**Searching crystals that contain ruthenium for a specified density of states near the Fermi level**

Which of 13 crystals that contain ruthenium has a density of states near the Fermi level of 0.542 states/eV per atom, within 0.040 states/eV per atom, is determined by calculating the density of states near the Fermi level of one candidate at a time with PBE in CP2K. The table below lists the mean nearest-neighbour distance of each candidate, taken from earlier calculations.

```
candidate   structure  mean nearest-neighbour distance (Å)
Ba2Ru2N3F3       Fmm2                               2.2590
NbRu           P4/mmm                               2.7554
NiRu             R-3m                               2.5946
LaRu2P2        I4/mmm                               2.5241
PtRu3            R-3m                               2.6754
Lu2CoRuC2        Pmmm                               2.0479
TiCo3Ru3Mo         Pm                               2.5807
TaRuW            P3m1                               2.7419
NiPtRu2        P4/mmm                               2.6579
LaYRu4Sb4        C2/m                               2.7646
Hf4RuN5        I4/mmm                               2.1877
NiRuSi4          R-3m                               2.3773
NiIrRuSi6        I4mm                               2.4101
```

The selection relies on a trend seen in earlier results for crystals that contain ruthenium: a larger mean nearest-neighbour distance mostly accompanies a higher density of states near the Fermi level.

Starting with NiRuSi4, the calculated density of states near the Fermi level is 0.348 states/eV per atom.

With the value too low, the next choice is NiIrRuSi6, whose mean nearest-neighbour distance of 2.4101 Å is larger. The calculation gives 0.412 states/eV per atom.

The result is too low. The next candidate therefore has a larger mean nearest-neighbour distance: TiCo3Ru3Mo, at 2.5807 Å, which gives 1.200 states/eV per atom.

Joining the two latest results by a straight line gives a mean nearest-neighbour distance of roughly 2.4382 Å for the target. Among those left, LaRu2P2, with 2.5241 Å, lies nearest. Its result is 0.508 states/eV per atom.

The value is within the tolerance of the target, so this is the crystal that was looked for, and four runs were needed.